Finding the strain along [0001] under uniaxial stress that gives Mg2ZnO3 (P-3m1) the wanted minimum direct gap

At which strain along [0001] under uniaxial stress does the minimum direct gap of Mg2ZnO3 (P-3m1) reach 3.12 eV, within 0.01 eV? I ran LDA (VWN) calculations in FLEUR MaX-R8.1 to find out. The geometries used here were relaxed with PBE first. The runs are limited to the following settings: -3.6, -2.4, -1.2 and 0 %.

Run 1 at 0 % comes out at 2.95 eV.

The value from the first run is too low, and that run used the end setting of the range. So the only settings worth trying are on the opposite side. With -1.2 % the result is 3.04 eV.

Drawing a straight line through the last two results puts the target near -2.3 %. I ran the nearest setting, -2.4 %, and got 3.11 eV.

This one is inside the tolerance, and the search ends with three runs.